For AlN (wurtzite), the strain along [11-20] under uniaxial stress giving a band gap of 4.065 eV, within 0.009 eV, is located through PBE calculations in FLEUR MaX-R8.1. Before the calculations, each structure was relaxed with PBEsol. Only the following settings are available for runs: 0, +0.8, +1.6 and +2.4 %.

The first run, at 0 %, gives 4.184 eV. The first run already used a setting at the end of the range, and its value came out too high. That leaves only the settings on one side of it, so the next run uses +0.8 %. It gives 4.126 eV. A straight line through the last two runs reaches the target near +1.64 %. The nearest available setting, +1.6 %, gives 4.067 eV. At +1.6 %, with 4.067 eV, the target of 4.065 eV is met. The search took three runs.